At which biaxial strain in the (010) plane does the minimum direct gap of SnO2 (Pbcn) reach 3.239 eV, within 0.030 eV? You answer this with HSE06@PBE calculations in GPAW. The structures come from an earlier relaxation with PBEsol, not with the method used here. Only the settings -2, -1, 0, +1 and +2 % are available for runs.

The first run, at +1 %, gives 2.843 eV. The result falls short of the target. A second run at +2 % shows the direction and gives 2.660 eV.

From a linear estimate, the target lies at about −1.2 %. You run the nearest setting, −1 %, which gives 3.130 eV. The last two runs, joined by a straight line, suggest about −1.7 %. The closest available choice is −2 %, and it yields 3.236 eV. With this result the search is complete.